## Search over biaxial strain in the (0001) plane for a specified mean nearest-neighbour distance of AlPO4 (P6_3mc)

For AlPO4 (P6_3mc), the biaxial strain in the (0001) plane is sought at which the mean nearest-neighbour distance equals 1.5638 Å to within 0.0010 Å. The mean nearest-neighbour distance is calculated with PBE using VASP. Calculations could be carried out only at the following settings: -2.4, -1.2, 0, +1.2 and +2.4 %.

The first run, at −2.4 %, gave 1.5518 Å.

It is known that stretching a crystal usually moves its atoms apart. As the present value is too low, the search moved to 0 %, which gave 1.5639 Å.

This result falls within the accepted tolerance around the target of 1.5638 Å. No further setting was tested.

Exactly 1.5638 Å would correspond to approximately −0.02 %, by interpolation between the runs.